### Biaxial strain in the (0001) plane needed for a chosen minimum direct gap in BN (P6_3/mmc)

We look for the biaxial strain in the (0001) plane at which BN (P6_3/mmc) has a minimum direct gap of 3.427 eV. A deviation of up to 0.005 eV is accepted. Each run is a non-SCC DFTB+LJ calculation with DFTB+ 25.1. All calculations start from structures relaxed with rVV10. The list of possible settings is fixed: -2.4, -1.2, 0, +1.2 and +2.4 %. Runs at other settings are not possible.

At 0 %, the first calculation gives 3.455 eV.

We are above the target. With one point the direction is unclear, so the next run is at +2.4 %. It yields 3.405 eV.

A straight line through the last two points hits the target near +1.3 %. Running at +1.2 %, the closest setting, gives 3.428 eV.

This value is close enough to the target of 3.427 eV. The search took three runs.